Here the question is at which strain along [0001] under uniaxial stress the volume per atom of W2MoSe2S4 (P3m1) comes to 17.78 Å³ (within 0.03 Å³). Calculations with PBE+D3(BJ) in VASP 6.6.1 provide the answer. Runs are available at -2, -1, 0, +1 and +2 % and at no other settings.

A first run at +2 % returns 18.44 Å³. The value so far is too high. Since stretching a crystal usually gives it more volume, the next run moved to +1 %, which gave 18.28 Å³.

From a straight line through the last pair of results, the target should be reached near −2.1 %. The nearest setting available to us is −2 %, and it yields 17.80 Å³. This meets the target of 17.78 Å³ within the tolerance, which concludes the search.